We seek the shear strain between [110] and [001] at which Ca3PbF8 (P4/mmm) has a mean nearest-neighbour distance of 2.3946 Å (tolerance 0.0020 Å). The mean nearest-neighbour distance is calculated with PBE, using the unnamed code. Only 0, +1.8, +3.6 and +5.4 % may be used as settings for the runs.

Run 1 at +1.8 %: 2.4068 Å. Too high, but the direction cannot be judged from one point. A second run at +3.6 % gives 2.3949 Å. That is close enough to the target, so we stop here.